The question was which of 11 crystals of three elements comes to a formation energy of −2.3842 eV/atom, within 0.0800 eV/atom. I calculated the formation energy one candidate at a time with LDA in SIESTA.

Earlier calculations give the mean nearest-neighbour distance for every candidate, and I have collected these in the following table.

| candidate | mean nearest-neighbour distance (Å) |
|---|---|
| Al4GaP5 (Imm2) | 2.355 |
| LiGaAu (half-Heusler) | 2.579 |
| ZnCdSe2 (R3m) | 2.488 |
| Ta3SnS8 (Imm2) | 2.460 |
| MgPb2S3 (P-3m1) | 2.807 |
| TiBiO3 (cubic perovskite) | 2.113 |
| VW2N3 (R32) | 2.116 |
| Zn2HgS3 (R3m) | 2.348 |
| PtSnS4 (P2/m) | 2.418 |
| HfTiO4 (I4_1md) | 1.949 |
| Si3Ge2C (I-4m2) | 2.181 |

Among crystals of three elements, a larger mean nearest-neighbour distance has mostly gone with a higher formation energy in earlier results, which helped decide which candidate to try.

I started with HfTiO4, whose formation energy came out at −3.7354 eV/atom. That is too low, so next I took a crystal with a larger mean nearest-neighbour distance: Si3Ge2C, whose mean nearest-neighbour distance is 2.181 Å. It gave 0.2731 eV/atom. On a straight line through the previous two points the target falls at a mean nearest-neighbour distance of about 2.027 Å. Taking the nearest candidate left, TiBiO3 (2.113 Å), gave −2.4218 eV/atom. That makes this crystal the one being looked for, and the search stops here.